K2Na2I2O (I4/mmm): tuning the band gap through the pressure

The target is a band gap of 3.197 eV for K2Na2I2O (I4/mmm), with a tolerance of 0.010 eV. The setting to be varied is the pressure. All runs use HSE06@PBE in GPAW. The geometries were not relaxed with the same method. They had been relaxed with PBEsol in advance. Only the settings 0, 1, 2 and 4 GPa can be computed. Values between them are not available.

We begin at 0 GPa. The result is 2.984 eV.

The value from the first run is too low. That run used the outermost setting, so nothing lies further in that direction. We therefore turn to 2 GPa, and obtain 3.099 eV.

The last two runs define a straight line. It meets the target at roughly 3.7 GPa. The closest setting available is 4 GPa, with a result of 3.195 eV.

That value falls within the tolerance, and the search stops here.